Using PET-OMat-S in UPET, we calculate the minimum optical phonon frequency of one candidate after another from 16 crystals of space group Pm until one comes within 2.00 cm⁻¹ of 65.81 cm⁻¹.

The table below lists the bulk modulus of each candidate, taken from earlier calculations.

```
candidate      bulk modulus (GPa)
Nb3Ru3Si2GeSn               157.1
Co3NiSi3Ge                  172.3
IrRu7Si6Ge2                 207.6
NiIr3Si2Ge2                 173.3
ScCo3Rh3P4                  198.5
Zr2TiPtSi4                  141.1
Ir4Si3Ge                    197.5
ZrNb2PdSi4                  133.0
ZrHf3Si3Ge                  141.1
Pd8Si7Ge                    140.0
YInN2                       150.1
ZrSiC2                      176.5
Ti4Pt3RuSi8                 134.1
ZrHfSn2O8                    34.6
Si5Sn2Pb                     56.7
CoIr3Si4                    205.8
```

Within crystals of space group Pm, earlier calculations suggest that a higher bulk modulus usually comes with a higher minimum optical phonon frequency. That tendency guides which candidate is tried next. First, ZrNb2PdSi4 is calculated, giving 48.76 cm⁻¹. The result is below the target. We therefore move to a higher bulk modulus and take Co3NiSi3Ge (172.3 GPa), which gives 142.00 cm⁻¹. From the last two results, a straight line suggests a bulk modulus of about 140.2 GPa. The remaining candidate closest to this is Pd8Si7Ge (140.0 GPa), giving 65.42 cm⁻¹. This is the crystal that was sought, so the search stops after three runs.